Problem: at which biaxial strain in the (010) plane does the mean nearest-neighbour distance of Si3SnO8 (Immm) reach 1.827 Å, to within 0.003 Å? This is answered by calculations with PBE in the unnamed plane-wave code. Calculations can only be run at the following settings: -3, -1.5, 0, +1.5 and +3 %.

Starting at +3 %, the calculation gives 1.836 Å. The current result is too high. Given that stretching a crystal usually moves its atoms apart, 0 % is the sensible next choice, and it yields 1.812 Å.

Linearly, the target would lie at about +1.9 %. The closest setting available is +1.5 %. It gives 1.826 Å. This falls within the tolerance, which ends the search.